Control of the mean nearest-neighbour distance of TiNbSi4 (Pmma) through the biaxial strain in the (001) plane

We sought the biaxial strain in the (001) plane at which the mean nearest-neighbour distance of TiNbSi4 (Pmma) reaches 2.4245 Å, within 0.0040 Å. The mean nearest-neighbour distance was calculated with r2SCAN in GPAW. Only -4.5, -3, -1.5 and 0 % are available as settings for the runs.

A first calculation at 0 % yields 2.5052 Å. The current result is too high. Because stretching a crystal usually moves its atoms apart, the search moved to -1.5 %, which gave 2.4768 Å. A straight line through the last two runs reaches the target at about -4.3 %. The nearest available setting is -4.5 %, which gives 2.4236 Å. The target was 2.4245 Å, and this result is within the tolerance. The search ended after three runs.